**Identifying a crystal with a specified density among crystals of space group R-3m that contain carbon**

Which of 12 crystals of space group R-3m that contain carbon has a density of 12.55 g/cm³, within 0.40 g/cm³? Candidates are calculated one at a time with MACE-MPA-0 in MACE.

The table lists the mean atomic mass of the candidates, which is already available.

| candidate | mean atomic mass (u) |
|---|---|
| Ti2CO | 30.94 |
| ZrTi2WC4 | 52.36 |
| Ta3W2C5 | 97.06 |
| HfWC2 | 96.59 |
| Hf3NbC4 | 84.55 |
| ZrTa4C5 | 87.51 |
| B4C | 11.05 |
| ZrNbC2 | 52.04 |
| HfNbC2 | 73.85 |
| Sc2CO | 29.48 |
| Ta5Al2C3 | 99.47 |
| TiNbC2 | 41.20 |

Earlier results for crystals of space group R-3m that contain carbon show that those with a higher mean atomic mass mostly have a higher density. This was used to guide the choice.

Ti2CO is calculated first. Its density is 5.08 g/cm³. Since the value is too low, the next candidate should have a higher mean atomic mass. ZrTa4C5 (87.51 u) is chosen and gives 12.65 g/cm³. This crystal is therefore the one that was looked for.